I searched 13 crystals that contain fluorine for a minimum direct gap of 4.252 eV, allowing 0.200 eV. The calculations were made with HSE06@PBE in GPAW 26.7.0, one candidate after another. For the structures themselves, I relied on an earlier relaxation with PBE. The known values of mean atomic mass for the candidates are these:

```
candidate	mean atomic mass (u)
BeF2 (fluorite)	15.67
HfPbO2F2 (R3m)	75.95
CsRbHfF6 (P3m1)	56.76
HfGe3F10 (Pmmm)	41.88
Rb2ZrF6 (P-3m1)	41.79
Rb2SnF6 (P-3m1)	44.85
K2SnF6 (P-3m1)	34.54
TlF (zinc blende)	111.69
BaSnF6 (R-3)	46.25
KF (rock salt)	29.05
CsRbClF (P4mm)	68.21
RbTlSnF6 (P3m1)	58.06
TlAuSnF6 (P3m1)	70.45
```

Earlier results for crystals that contain fluorine show that those with a higher mean atomic mass mostly have a smaller minimum direct gap. I used this to guide the choice of candidates.

The search began with CsRbHfF6, which gave 9.215 eV.

As the value was too high, I moved to TlF, whose mean atomic mass of 111.69 u is higher. It gave 4.264 eV.

This crystal is therefore the one sought, found after two runs.